# Searching films that contain indium for a wanted electron affinity

Here is the question. Which of these 9 films that contain indium has an electron affinity of 3.81 eV, within 0.03 eV? We calculate the electron affinity one candidate at a time, with HSE06@PBE in GPAW. Before these calculations, the crystal structures had been relaxed. The method for that was r2SCAN. The table below lists the band gap for each candidate. These values come from earlier calculations.

```
candidate,crystal structure,film,band gap (eV)
KInS2(11-20),R-3m,7.8 Å,3.37
GaIn2AsP2(010),Imm2,12.3 Å,1.51
MgHfIn2O6(11-20),P-3m1,5.2 Å,3.31
In2O3(0001),R-3c,4.9 Å,2.60
Ga2InP3(10-10),P6_3mc,10.2 Å,1.83
AlInP2(100),Pmn2_1,6.0 Å,1.86
AlIn2As2P(010),Imm2,6.2 Å,1.18
AlIn2Sb3(100),I-4m2,6.9 Å,0.66
Al2In3As3P2(010),Cm,8.3 Å,1.91
```

We can lean on earlier results for films that contain indium. In those, the electron affinity is mostly smaller where the band gap is larger. So we pick candidates with that in mind.

We calculate Ga2InP3(10-10) first and get 3.63 eV. That is too low. So we want a crystal whose band gap is smaller. We take GaIn2AsP2(010), with a band gap of 1.51 eV. It gives 3.82 eV. That is close enough to the target. This crystal is the one, and it took two runs to find.